# Share of Ta replaced by Nb at which TaB (rock salt) attains the wanted lattice parameter a

At which share of Ta replaced by Nb does the lattice parameter a of TaB (rock salt) come to 4.6086 Å, within 0.0010 Å? This is answered by r2SCAN calculations carried out in the unnamed plane-wave code. The settings available for runs are limited to 0, 25, 50, 75 and 100 %.

The first run, at 25 %, gives 4.5894 Å. This is too low, and the direction is not yet known, so a second run is made at 0 %. It gives 4.5834 Å. Going the other way, a run at 50 % gives 4.5957 Å.

Continuing in the same direction, a run at 75 % gives 4.6022 Å. Linear estimation from the last two runs gives about 100 %. The run is made at 100 %, the closest available, with the result 4.6091 Å. With this, 4.6086 Å is matched within the tolerance after five runs, and the search is closed.

The table below gives every run described above, in the sequence in which the runs were carried out.

```
share replaced (%)   a (Å)
25                  4.5894
0                   4.5834
50                  4.5957
75                  4.6022
100                 4.6091
```